**W2SeS3 (single layer): finding the share of W replaced by Mo that gives the wanted electron affinity**

Here we look for a share of W replaced by Mo that brings the electron affinity of W2SeS3 (single layer) to 4.01 eV. The tolerance is 0.02 eV. The runs use LDA in GPAW. Pick from 0, 25, 50, 75 and 100 %. Those are the only settings we can run.

We start at 50 %. The result is 4.10 eV. This is above the target. One point alone shows no direction, so we add a run at 100 %. It gives 4.19 eV.

Draw a straight line through the last two results. It hits the target near 0 %. We run at 0 %, the closest setting we have, and get 3.84 eV. The target lies between the results at 0 % and 50 %. So the next run is at 25 %, between the two. It gives 4.01 eV. This is close enough to the target of 4.01 eV, and we stop after four runs.